Here we search for the biaxial strain in the (001) plane at which the volume per atom of AlInAsP (Pmm2) equals 23.707 Å³ to within 0.020 Å³, using PET-OMAD-S in UPET. Calculations are only available at the following settings: -1.5, -1, -0.5 and 0 %.

The first run, at 0 %, gives 24.032 Å³. With the value too high at this point, the physics helps: stretching a crystal usually gives it more volume. Following that, the next setting is -1 %, which gave 23.816 Å³.

Drawing a straight line through the last two results puts the target at about -1.50 %. We run at -1.5 %, the closest setting available, and get 23.704 Å³. With that, the result is within the tolerance and the search is done.

To keep things easy to follow, all runs are collected below in the order they were done.

```
strain (%)  volume per atom (Å³)
0                         24.032
-1                        23.816
-1.5                      23.704
```